### Search for a given density among crystals of space group P-6m2 that contain gallium

Which of 15 crystals of space group P-6m2 that contain gallium has a density of 3.745 g/cm³, within a tolerance of 0.200 g/cm³? To answer this, the density is computed for each candidate in turn with PBEsol in VASP.

For all candidates, the mean atomic mass is available beforehand and appears in the table that follows.

```
candidate	mean atomic mass (u)
ZnGa2GeO6	37.34
ScGaIn2O6	44.03
Be3Ga	24.19
Sc2GaN3	33.61
La2GaNi8Cu	73.39
Ti4AlGaC2	39.02
Cr4GaTlC2	63.26
Zr3Hf2Ga	116.73
Lu2GaInSe6	100.83
Sc2GaInO6	37.04
LaGaIn	107.82
LuGaIn2O6	57.03
Nd2GaAu2Bi	160.19
Ga2InCuO4	47.73
Zn3Ga2Ag3	82.40
```

The choice of candidates rests on earlier findings for crystals of space group P-6m2 that contain gallium, according to which their mean atomic masses and densities mostly increase together. The first calculation concerns Nd2GaAu2Bi and yields a density of 11.108 g/cm³. As the result is too high, Be3Ga is chosen next, its mean atomic mass of 24.19 u being lower. It produces 3.653 g/cm³. At 3.653 g/cm³, the value obtained for Be3Ga meets the target, and the search concludes after two runs.